At which pressure does the lattice parameter a of Hf3GeO8 (Cmmm) come to 7.003 Å, within 0.006 Å? Calculations with PET-OMat-S in UPET answer this. For this exercise, the available settings are limited to 0, 3, 6, 9 and 12 GPa.

The search begins at 0 GPa, which gives 7.131 Å. So far the result is too high, and it is known that pressure usually shortens the lattice parameters. The search therefore continues with 6 GPa and obtains 7.063 Å.

The last two runs, joined by a straight line, point to about 11.3 GPa. At 12 GPa, the nearest setting available, the result is 7.006 Å. That is close enough to 7.003 Å to lie within the tolerance, so the search stops after three runs.